We look for the pressure at which Pd (fcc) has a lattice parameter a of 3.87 Å. A deviation of up to 0.01 Å is accepted. Each run is an r2SCAN+SOC calculation with VASP 6.6.1. Only the settings 0, 1.5, 3 and 6 GPa are available for runs.

Run 1 is at 0 GPa and gives 3.91 Å. The search stands at a value that is too high. It is known that pressure usually shortens the lattice parameters. Following that, the next setting is 3 GPa. It gives 3.89 Å.

A straight line through the last two runs reaches the target at about 6.0 GPa. The nearest available setting is 6 GPa, which gives 3.87 Å. That is close enough to 3.87 Å. We stop after three runs.

The runs above are summed up in the next table. Rows follow the order of the runs.

```
pressure (GPa)  a (Å)
0                3.91
3                3.89
6                3.87
```